For SiSn (zinc blende), we are looking for the biaxial strain in the (111) plane that gives a density of 4.553 g/cm³ within 0.010 g/cm³. Each run is a PBEsol calculation in Quantum ESPRESSO. Only -0.75, 0, +0.75 and +1.5 % are open to us as settings for the runs.

We started at 0 % and got 4.520 g/cm³. So far the result is too low. Since stretching a crystal usually lowers its density, we moved to -0.75 % next, and that gave 4.572 g/cm³. No setting meets the tolerance. The neighbours -0.75 % and 0 % bracket the target of 4.553 g/cm³, with -0.75 % nearer at 4.572 g/cm³. Drawing a straight line between their results, we would expect 4.553 g/cm³ at about -0.48 %.